Using LDA in SIESTA, the volume per atom is calculated for candidates from 15 crystals that contain strontium in turn until one lies within 0.800 Å³ of 38.991 Å³.

The following table gives the known mean atomic mass of each candidate.

| candidate | structure | mean atomic mass (u) |
|---|---|---|
| SrHf2PbO6 | P4_2/mcm | 75 |
| Sr3P2O8 | R-3m | 35 |
| Sr2TiRuO6 | P4/mmm | 42 |
| SrTiO3 | I4/mcm | 37 |
| SrLi3AuSb2 | R3m | 78 |
| BaSrO2 | P4/mmm | 64 |
| SrCd2SbP | P3m1 | 93 |
| SrGe2PbO6 | Fm-3m | 54 |
| Ba3SrTe4 | Pm-3m | 126 |
| SrAg3AuSb2 | R3m | 122 |
| SrCl2 | fluorite | 53 |
| Sr2HfRuO6 | I4/m | 55 |
| Sr3SbN | Pm-3m | 80 |
| SrBr2 | fluorite | 82 |
| Sr2NbRuO6 | P4/mbm | 47 |

For crystals that contain strontium, earlier results link a higher mean atomic mass with a larger volume per atom in most cases. Candidates are picked on that basis. The first candidate is SrLi3AuSb2, with a volume per atom of 20.877 Å³. The result is too low, so the next candidate has a higher mean atomic mass: Ba3SrTe4, at 126 u. It gives 39.299 Å³. This crystal is the one that was looked for, and the search ends here.